Calculations with PBE in ABINIT 10.8.3 are used to search 10 crystals of space group Cmc2_1 that contain oxygen for a formation energy of -1.832 eV/atom, within 0.040 eV/atom. One candidate is calculated at a time.

Known values of the mean atomic mass for the candidates are as follows.

| candidate | mean atomic mass (u) |
|---|---|
| Si2P2O | 26.8 |
| Si2As2O | 44.4 |
| Na2NiO2 | 27.3 |
| Li4SnS3O | 28.7 |
| Li4GeS3O | 23.6 |
| Ti2N2O | 27.9 |
| Si2N2O | 20.0 |
| Li2SiO3 | 15.0 |
| Li4TiS3O | 20.9 |
| Li4ZrS3O | 25.7 |

Within crystals of space group Cmc2_1 that contain oxygen, earlier results show a higher formation energy for most of those with a higher mean atomic mass. This serves as a guide in choosing among the candidates.

1. The first candidate is Si2As2O, whose formation energy comes out as -0.669 eV/atom.
2. The result lies above the target, so Ti2N2O is taken next because of its lower mean atomic mass of 27.9 u. It gives -1.853 eV/atom.

This crystal meets the target of -1.832 eV/atom within the tolerance and is the one sought.